**Searching crystals of space group P4_2/mnm that contain fluorine for a target volume per atom**

Among 12 crystals of space group P4_2/mnm that contain fluorine, we seek one whose volume per atom is 12.4 Å³, within 0.2 Å³. Calculations with PBE+U in VASP check the candidates one at a time. We already know the mean atomic mass of all candidates. Here it is.

```
candidate  mean atomic mass (u)
Na2VF6                    23.43
MnTl2F6                   64.19
Fe2SnF6                   38.27
MnAu2F6                   62.54
Mn2CuF6                   31.93
FeCu2F6                   32.99
MnHg2F6                   63.35
Mn2NiF6                   31.40
NaFe2F6                   27.63
TlNi2F6                   48.42
Li2VF6                    19.87
Mn3O2F4                   30.31
```

The choice follows a trend seen in earlier results for crystals of space group P4_2/mnm that contain fluorine. In these crystals, the volume per atom mostly rises with the mean atomic mass. A higher mean atomic mass usually means a larger volume per atom.

1. The search begins with MnHg2F6. The calculation gives 16.2 Å³.
2. The result is above the target. We turn to a crystal with a lower mean atomic mass: Mn3O2F4, at 30.31 u. Its result is 12.4 Å³.

The result is within the tolerance of the target value. This crystal is the answer.